## Status of the search among crystals that contain indium for a wanted Grüneisen parameter

The question is which of 11 crystals that contain indium has a Grüneisen parameter of 0.943, within 0.030. I answer it by calculating the candidates one after another with PBEsol in VASP.

Earlier calculations already provide the shear modulus of each candidate. I list these values here.

| candidate | structure | shear modulus (GPa) |
|---|---|---|
| Al3InSb4 | P-4m2 | 27 |
| AlGa2InAs4 | I-42m | 37 |
| In4As3N | P-43m | 25 |
| Ga2InCu3O6 | C2/m | 52 |
| Al3InSb4 | R3m | 26 |
| Na2In2Se3S | Cm | 26 |
| ScInO3 | P6_3/mmc | 61 |
| Al2InSbAs2 | I-4m2 | 31 |
| Al2InCu3O6 | C2/m | 65 |
| In2HgSe4 | I-4 | 15 |
| Sc3InB | Pm-3m | 57 |

Earlier results for crystals that contain indium indicate that the Grüneisen parameter tends to be larger when the shear modulus is higher, so I chose candidates with this in mind. First I calculated ScInO3, and the Grüneisen parameter is 1.115. The value is above the target. I therefore chose Ga2InCu3O6, with its lower shear modulus of 52 GPa, and got 0.922. I therefore ended the search here, since this is the crystal I set out to find.